Candidates: 10 crystals that contain scandium. Wanted: a volume per atom of 27.13 Å³, allowing 0.10 Å³. Each is calculated in turn with PBE in VASP 6.6.1. Before starting, the mean atomic mass of each crystal is available, as follows.

\begin{tabular}{lrr}
\hline
candidate & structure & mean atomic mass (u) \\
\hline
KScPBr & R3m & 48.7 \\
Sc5GaN6 & C2/m & 31.5 \\
MgScGaO4 & R3m & 29.0 \\
YSc4GaIn2N8 & Immm & 42.5 \\
Y2Sc2ZrHfO10 & Cm & 43.6 \\
YSc4B2N7 & Cm & 27.7 \\
YScN2 & P-1 & 40.5 \\
ScAlIn2N4 & Cmmm & 44.7 \\
SrScTaZnO6 & F-43m & 47.5 \\
LaSc2AlO6 & R3 & 35.2 \\
\hline
\end{tabular}

Earlier results for crystals that contain scandium show that those with a higher mean atomic mass mostly have a larger volume per atom. Used this to choose the next candidate. Began with LaSc2AlO6 and got 12.28 Å³. Going to a higher mean atomic mass because the value is too low: KScPBr, mean atomic mass 48.7 u, result 27.15 Å³. Match found: this is the crystal that was looked for. Search closed.